Here is how I looked for the share of C replaced by Si that brings the lattice parameter a of C (diamond) to 4.314 Å, within 0.030 Å. All runs used optB88-vdW in VASP 6.6.1. Only 0, 37.5, 50, 87.5 and 100 % are available as settings for these runs.

First I tried 50 % and got 4.381 Å.

Since the value was too high and a single run gives no direction, I tried 100 % next and got 5.469 Å.

Wrong direction. Going to the other side, at 37.5 %, gave 4.207 Å.

Neither of the adjacent settings 37.5 % and 50 % gets within the tolerance, although 4.314 Å lies between what they give. The best of them is 50 %, with 4.381 Å. By linear interpolation the target would be reached at about 45 %, which is not one of the available settings.